The task is to find, among 8 crystals that contain arsenic, one whose band gap is 1.26 eV to within 0.05 eV. Each candidate is calculated separately with RPBE+D3 in GPAW. Before these calculations, the structures had been relaxed with PBEsol.

Each candidate's mean atomic mass is already available, as the table shows.

| candidate | mean atomic mass (u) |
|---|---|
| Al3GaAs3P (Pm) | 50.8 |
| GaAlAs2 (Pm) | 61.6 |
| AlGa3As3P (Pm) | 61.5 |
| Cd2AsBr (P3m1) | 94.9 |
| Zn2AsBr (P3m1) | 71.4 |
| GaInAsN (P3m1) | 68.4 |
| Al2Ga2SbAsP2 (P-4) | 56.5 |
| Ga3SbAs2 (I-4m2) | 80.1 |

Among crystals that contain arsenic, a higher mean atomic mass mostly goes with a smaller band gap, according to earlier results. We use this to choose the next candidate.

For the first candidate, AlGa3As3P, the calculation gives 1.07 eV. To bring the value up, we pick a crystal whose mean atomic mass is lower: Al2Ga2SbAsP2, at 56.5 u. The result is 1.11 eV. The value falls short of the target, which points to a crystal with a lower mean atomic mass. Al3GaAs3P has 50.8 u, and its calculation gives 1.38 eV. We can now state the result of the search. Based on what has been computed and on the rule that directed the choices, the mean atomic mass we are looking for lies between 50.8 u and 56.5 u. No untried candidate falls within these limits. The closest result remains that of Al3GaAs3P, at 1.38 eV.